Calculations with HSE06@PBE in GPAW 26.7.0 are used to find the number of layers at which the ionisation energy of PbI2 (Cmce) equals 6.58 eV to within 0.01 eV. Prior to these calculations, all structures had been relaxed with rev-vdW-DF2. Only 1, 2, 3 and 4 layers are available as settings for the runs.

Run 1 at 4 layers: 6.55 eV. Setting 3 layers was chosen next. The first run, at the end of the available range, had given a value below the target, which leaves only settings on one side. The run with 3 layers gives 6.58 eV. The search ends here, since the result is close enough to the target. Total: two runs.